For HfTe2 (CdI2 type), the aim is a mean nearest-neighbour distance of 2.834 Å, within 0.003 Å, and the pressure needed for it is sought through calculations with PBE+D3(BJ) in GPAW. Runs could be performed at 0, 2, 4, 6 and 8 GPa and at no other settings.

The search begins at 0 GPa, which gives 2.869 Å.

Here the value was too high, and pressure usually brings the atoms closer together. The next setting chosen on that basis was 2 GPa, giving 2.850 Å.

By a linear estimate from the last two runs, the target lies at about 3.7 GPa. At 4 GPa, the nearest setting available, the value is 2.833 Å.

That result is within the tolerance, and no further runs were needed.